Selecting from crystals that contain rubidium by volume per atom

Of 9 crystals that contain rubidium, which reaches a volume per atom of 18.647 Å³ (tolerance 0.900 Å³)? Each candidate is calculated in turn with PBE in VASP 6.6.1. The mean atomic mass is already known for each candidate:

```
candidate           mean atomic mass (u)
RbNiP3O9 (R3)                         27
RbLiTe2 (P6_3/mmc)                    87
CsRbSnBr6 (F-43m)                     91
RbZn2BBr2O3 (R32)                     48
Cs2Rb2PI (R-3m)                       99
Rb2MnTe2 (Ibam)                       96
RbF (zinc blende)                     52
CsRb3PbCl6 (R-3c)                     74
Rb2SnF6 (P-3)                         45
```

Earlier results for crystals that contain rubidium show that a higher mean atomic mass mostly goes with a larger volume per atom. This guides the choice of the next candidate.

For RbF, calculated first, the result is 31.051 Å³.

A lower mean atomic mass should lower the result. Candidate RbNiP3O9 (27 u) gives 15.761 Å³.

Since the value is below the target, Rb2SnF6 follows, with its higher mean atomic mass of 45 u. It gives 18.233 Å³.

This crystal meets the target within tolerance, found after three runs. End of search.